Using PBEsol in Quantum ESPRESSO, we will calculate the minimum direct gap of 12 crystals of space group P2_1/c one by one until we find one at 3.3 eV, allowing a deviation of 0.1 eV. Since the formation energy of each candidate was calculated earlier, we can list it right away:

| candidate | formation energy (eV/atom) |
|---|---|
| La2MgZrO6 | -3.403 |
| YScAl2O6 | -3.163 |
| RbAuBr4 | -0.893 |
| Y2Si2O7 | -3.330 |
| HgPtO2 | -0.407 |
| ZrO2 | -3.550 |
| OsSbS | -0.323 |
| LiLa2TaO6 | -3.207 |
| NaAuCl4 | -0.873 |
| La2YScO6 | -3.583 |
| ZrS2 | -1.585 |
| CsInSe3 | -0.706 |

For crystals of space group P2_1/c, earlier results show a common pattern: when the formation energy is higher, the minimum direct gap is mostly smaller. Let's use that to pick candidates.

We begin with Y2Si2O7. Its calculated minimum direct gap is 5.0 eV.

The value lies above the target. A crystal with a higher formation energy is therefore next: ZrS2, whose formation energy is -1.585 eV/atom. It gives 0.8 eV.

That falls short, so the next candidate is LiLa2TaO6, with a lower formation energy of -3.207 eV/atom. Its result is 4.0 eV.

From the last two results, a linear estimate points to a formation energy of roughly -2.852 eV/atom. We try YScAl2O6, whose formation energy of -3.163 eV/atom is nearest, and obtain 3.3 eV.

That value is close enough to the target of 3.3 eV, and this crystal is the one the search was after. It took four runs.